Our aim was to locate the biaxial strain in the (001) plane at which Fe3CoNi5Pt3 (Pmm2) has a volume per atom of 11.706 Å³, allowing a deviation of 0.004 Å³, and we did this through a series of EAM calculations in LAMMPS. The calculations could only be carried out at 0, +1, +2 and +3 %, so the answer has to be read from these settings.

Our starting point was 0 %, where the calculation gave 11.657 Å³. Since stretching a crystal usually gives it more volume, and the value found so far was too low, the search shifted to +1 %, where the result was 11.704 Å³. This lies within the tolerance, so the search ended here after two runs.